The question is at which biaxial strain in the (0001) plane the minimum direct gap of Si3N4 (P31c) comes to 4.610 eV, within 0.020 eV. It was answered by calculations with PBEsol using VASP 6.6.1. Results can be obtained at -2.25, -1.5, -0.75 and 0 %, and at no other settings.

A first run was made at -0.75 % and gave 4.747 eV. The result exceeds the target. Since one run cannot indicate the direction, a further run was made at -2.25 %, which yielded 5.015 eV. A straight line through the last two runs reaches the target at about +0.02 %. The nearest available setting, 0 %, gave 4.604 eV. The target of 4.610 eV was thus met within the tolerance, and no further runs were made.